### Locating the biaxial strain in the (110) plane at which AlRu (CsCl type) attains a given Fermi velocity

This section reports on a search for the biaxial strain in the (110) plane at which AlRu (CsCl type) attains a Fermi velocity of 5.72 ×10⁵ m/s, with a tolerance of 0.02 ×10⁵ m/s. All runs use LDA in VASP. Only the settings -1.6, -0.8, 0, +0.8 and +1.6 % are open to calculation in the present work.

The initial run was made at 0 % and produced 5.83 ×10⁵ m/s. The result lies above the target. Since one run alone does not indicate the direction of change, a further calculation was performed at −1.6 %. It gave 5.96 ×10⁵ m/s. A straight line through the last two runs reaches the target at about +1.35 %. The nearest available setting is +1.6 %, which gave 5.67 ×10⁵ m/s. On a straight-line estimate through the last two results, the target lies at about +1.05 %. The next run was therefore made at +0.8 %, the nearest possible setting, and gave 5.75 ×10⁵ m/s. No setting meets the tolerance. The neighbouring settings +0.8 % and +1.6 % give results on either side of the target of 5.72 ×10⁵ m/s, but neither lies close enough to it. The closer of the two is +0.8 %, at 5.75 ×10⁵ m/s. Linear interpolation between the two results places the target at approximately +1.10 %.